We look among 11 crystals of three elements for one whose mean nearest-neighbour distance equals 2.635 Å to within 0.030 Å. Each candidate in turn receives a MACE-MPA-0 calculation in MACE.

Before any calculation, we have the mean atomic mass of every candidate, as follows.

\begin{tabular}{lr}
\hline
candidate & mean atomic mass (u) \\
\hline
YIn2N3 (Immm) & 60.09 \\
Mg2CdP2 (P-4m2) & 44.59 \\
Hg5Se2S3 (R3m) & 125.71 \\
BeSiN2 (I-42d) & 16.28 \\
NiMo3B3 (Cmcm) & 54.14 \\
Cs2MnTe2 (Ibam) & 115.19 \\
Al6CuIr (P-6m2) & 52.21 \\
TiGeO4 (I4\_1md) & 30.75 \\
Ga3AlN4 (R-3m) & 36.52 \\
CoPd5C2 (C2) & 76.88 \\
Al4CuRu (I422) & 45.42 \\
\hline
\end{tabular}

The choice of candidates draws on earlier results for crystals of three elements: within this group, a larger mean nearest-neighbour distance mostly accompanies a higher mean atomic mass.

The first candidate is Al6CuIr, and its mean nearest-neighbour distance comes out as 2.506 Å.

The value lies below the target. We therefore choose YIn2N3, with a higher mean atomic mass of 60.09 u, and obtain 2.359 Å.

Contrary to the rule of thumb, YIn2N3 takes us further from the target. The mean atomic mass alone does not decide the outcome, and the search goes on. We are below the target and move to CoPd5C2, whose mean atomic mass of 76.88 u is higher. This gives 2.000 Å.

The result for CoPd5C2 moves away from the target, against the rule of thumb, so the mean atomic mass is not all that counts. We continue the search. Since the result falls short of the target, the next candidate has a higher mean atomic mass. We take Hg5Se2S3 (125.71 u) and find 2.623 Å.

This crystal matches the target 2.635 Å and ends the search after four runs.